## Lattice parameter a of CdS (wurtzite) as a function of share of Cd replaced by Mg

Which share of Cd replaced by Mg gives CdS (wurtzite) a lattice parameter a of 4.047 Å within 0.005 Å? Calculations with PBEsol in VASP 6.6.1 answer this. Runs are restricted to 0, 16.7, 66.7, 83.3 and 100 %, with no intermediate settings possible.

The first run, at 16.7 %, gives 4.108 Å. With the value too high and only one point so far, the next calculation is placed at 66.7 %, which yields 4.050 Å. The tolerance is met, and the search concludes.